Using VASP 6.6.1 with r2SCAN+rVV10, we calculate the degree of spin polarisation near the Fermi level of 13 crystals of four elements, one at a time, looking for a value of 88 % within 4 %. Structural relaxation was done beforehand, with r2SCAN. We already know the mean atomic mass of all the candidates. The values are listed below.

| candidate | structure | mean atomic mass (u) |
|---|---|---|
| FeNiPdPt | P2/m | 104.01 |
| Ba2ZrRuO6 | P4/mmm | 56.29 |
| Ti2Nb2Cu5Ag | P4mm | 70.71 |
| Mn2AlCo4Ge | P4/mmm | 55.65 |
| MgCdCu2O4 | Pm | 40.98 |
| SrCaRu2O6 | Imm2 | 42.58 |
| ZrRuPb2O6 | P4/mmm | 70.27 |
| HfTiTaO6 | Imm2 | 55.92 |
| AlFe6SnC2 | Fm-3m | 50.48 |
| Sr2ZrRuO6 | P4/mmm | 46.35 |
| MnFeCo3Ni3 | P-4m2 | 57.96 |
| V2IrRuO6 | R3 | 49.12 |
| Ti2Ta2Cu5Ag | P4mm | 88.32 |

Earlier results for crystals of four elements show that those with a higher mean atomic mass mostly have a lower degree of spin polarisation near the Fermi level, and we use this to guide the choice.

First, Mn2AlCo4Ge is calculated, giving a degree of spin polarisation near the Fermi level of 62 %.

To bring the value up, we pick a crystal with a lower mean atomic mass: SrCaRu2O6, at 42.58 u. This gives 100 %.

A straight line through the last two results puts the target at a mean atomic mass of about 46.71 u. Of the remaining candidates, Sr2ZrRuO6 comes nearest (46.35 u), and it gives 87 %.

As this falls within the tolerance, the search ends with this crystal, after three runs in total.